A target effective electron mass among crystals of space group Pmn2_1 that contain selenium

This part records a search among 9 crystals of space group Pmn2_1 that contain selenium for an effective electron mass of 0.748 mₑ, within 0.020 mₑ. Each candidate was calculated on its own with PBEsol in GPAW 26.7.0.

Here are the candidates with their band gap, as found in earlier calculations:

| candidate | band gap (eV) |
|---|---|
| CdSe4S | 0.69 |
| RuTeSe | 0.49 |
| Mg2GaAgSe4 | 1.38 |
| Zn2SeS | 1.54 |
| Sb2SeSI2 | 1.16 |
| FeSeS | 0.55 |
| La2SeSO | 1.83 |
| Zn2TeSe | 0.83 |
| LiGaSeS | 0.70 |

The choice of candidates follows earlier results for crystals of space group Pmn2_1 that contain selenium: there, those whose band gap is larger mostly have an effective electron mass that is smaller.

First I calculated LiGaSeS and got 0.249 mₑ. That is too low, so I moved to a crystal with a smaller band gap: RuTeSe, at 0.49 eV. It gave 0.754 mₑ. The value is close enough to 0.748 mₑ, so this crystal is the one I wanted, found after two runs.